This part asks at which isotropic strain the minimum direct gap of BN (zinc blende) comes to 9.89 eV, with a tolerance of 0.04 eV. To answer this, calculations were run with r2SCAN in the unnamed code. Calculations can only be carried out at the following settings: -5.31, -2.65, -1.87, -1.26 and 0 %.

Starting at -2.65 %, the calculated value is 9.99 eV. Because the result is too high and the direction is not yet known, a second run is made at -1.26 %. This gives 9.78 eV. A linear estimate from the last two runs gives about -1.99 %. The next run is therefore made at -1.87 %, the nearest available setting, and gives 9.87 eV. This result is close enough to the target of 9.89 eV, and the search stops after three runs.